One candidate at a time, PBE calculations in VASP give the volume per atom of 12 crystals of space group I4mm, until one reaches 23.852 Å³ within 0.600 Å³. The mean atomic mass of each candidate is already known and is listed below.

```
candidate	mean atomic mass (u)
BaSr3Cl4F4	51
AlCoAg	65
Ba2Mn2BiSb3	120
LaIrPb3	191
VWO5	45
SrZnSi3	47
SnAs	97
AlIn2SbP2	73
LaYMgO4	45
TiAlAg	61
SrLaGaO4	51
SrCdSi3	57
```

In crystals of space group I4mm, the volume per atom is mostly larger when the mean atomic mass is higher, as earlier results show. The search uses this trend to pick candidates.

The search starts with SrLaGaO4, which gives 13.691 Å³.

To raise the result, the search moves to a higher mean atomic mass, choosing Ba2Mn2BiSb3 (120 u). Its result is 31.283 Å³.

From the last two results, a linear estimate puts the target at about 91 u in mean atomic mass. Among those left, SnAs is nearest at 97 u, and its result is 25.597 Å³.

The last two results define a straight line that meets the target at a mean atomic mass of about 90 u. The nearest remaining candidate, AlIn2SbP2 at 73 u, yields 23.682 Å³.

The result is close enough to the target, and the search stops at this crystal.